### Which share of Cd replaced by Zn sets the lattice parameter a of K2Cd2O3 (P2_1/c) to a given value

Calculations with MACE-MPA-0 in MACE were used to find the share of Cd replaced by Zn at which the lattice parameter a of K2Cd2O3 (P2_1/c) is 6.124 Å, within 0.030 Å. The setting can only take the values 0, 25, 75 and 100 %.

Starting at 25 % gives 6.424 Å. Too high. With a single point the direction is unknown, so a second run at 100 %: 5.992 Å. From a linear estimate the target lies at about 77 %, so next is 75 %, the closest available. It gives 6.132 Å. That is close enough to 6.124 Å to be within the tolerance, so no further runs are needed.